We search 9 crystals of space group I4/mmm for a Fermi velocity of 8.83 ×10⁵ m/s, allowing 0.20 ×10⁵ m/s. The Fermi velocity of each candidate is computed separately with LDA (VWN) in FLEUR MaX-R8.1. All crystals entered the calculations in structures previously relaxed with PBE+D3(BJ). The table below lists the mean atomic mass of each candidate, which is already known:

| candidate | mean atomic mass (u) |
|---|---|
| PdAs2 | 85 |
| WN | 99 |
| WP2 | 82 |
| WGe2 | 110 |
| LaI2 | 131 |
| PdBi2 | 175 |
| MoN | 55 |
| TiN | 31 |
| CrN | 33 |

Among crystals of space group I4/mmm, a higher mean atomic mass has mostly gone with a higher Fermi velocity in earlier results, and the search uses this as a guide. The first candidate is LaI2, and its Fermi velocity comes out as 4.19 ×10⁵ m/s. To raise the value, the next candidate has a higher mean atomic mass. This is PdBi2 at 175 u, giving 8.92 ×10⁵ m/s. This is within the tolerance, so this crystal is the one sought.